Finding the biaxial strain in the (0001) plane at which ZnS (P6_3mc) reaches a target density

This section determines which biaxial strain in the (0001) plane brings the density of ZnS (P6_3mc) to 4.22 g/cm³ within 0.02 g/cm³, using PBEsol in SIESTA 5.4.2. Calculations are available only at -4.5, -3, -1.5 and 0 %.

The first run, at −4.5 %, gives 4.37 g/cm³. So far the value is too high. It is known that stretching a crystal usually lowers its density. The next run accordingly used −1.5 % and obtained 4.19 g/cm³. The target lies between the results at −4.5 % and −1.5 %, so the next run is made at −3 %, which lies between them. It gives 4.27 g/cm³. Between −3 % and −1.5 % no further setting is available, and neither of their results lies within the tolerance of the target value. The target, 4.22 g/cm³, would be reached at about −2.1 % on a straight line between them. The closest result is that of −1.5 %, 4.19 g/cm³.

All runs described in this section are collected in the following table, in the order in which they were performed.

```
strain (%)	density (g/cm³)
-4.5	4.37
-1.5	4.19
-3	4.27
```